We sought the biaxial strain in the (0001) plane at which the mean nearest-neighbour distance of GaInN2 (R-3m) reaches 2.161 Å, within 0.002 Å, using PBEsol calculations in VASP 6.6.1. Within this study, runs can be made at -3.6, -2.4, -1.2 and 0 % and at no other setting.

Our initial setting of −1.2 % gives 2.175 Å. At this stage the result was too high. It is known that stretching a crystal usually moves its atoms apart, so −2.4 % was chosen next, giving 2.160 Å. No further settings were tried, as this value falls within the tolerance. The search thus required two runs. By interpolation between the calculated points, 2.161 Å is attained at about −2.32 %.